The aim of this search is to identify, among 12 crystals that contain calcium, one whose mean nearest-neighbour distance equals 1.925 Å to within 0.030 Å. Each candidate was calculated individually with the unnamed code at the r2SCAN+D3(BJ)-ATM level.

The candidates and their known mean atomic mass are as follows.

```
candidate           mean atomic mass (u)
CaGaAsO (P6_3mc)                    50.2
CaBiS2F (P4/nmm)                    66.4
SrCa4O5 (C2/m)                      32.8
Ca3Ag3AsP2 (P-62m)                  64.5
BaCaSn2O6 (I-42m)                   51.1
SrCa2As2 (P-3m1)                    63.5
CaTiO3 (P4mm)                       27.2
Ca2Ge3O8 (C2/m)                     32.8
CaTiO3 (I4/mcm)                     27.2
CaCl2 (Pnnm)                        37.0
CaSO4 (Cmcm)                        22.7
SrCaTi2O6 (I-42m)                   31.9
```

Previous results for crystals that contain calcium show a general tendency for the mean nearest-neighbour distance to be larger when the mean atomic mass is higher, and candidates were chosen with this in mind. The first candidate is CaCl2, for which the mean nearest-neighbour distance comes out at 2.732 Å. Since the result is too high, a candidate with a lower mean atomic mass was selected, namely CaSO4 (22.7 u), which gives 1.621 Å. This is too low, so a crystal with a higher mean atomic mass was chosen next: Ca2Ge3O8, with a mean atomic mass of 32.8 u. It gives 1.935 Å. This is the crystal sought, identified after three runs.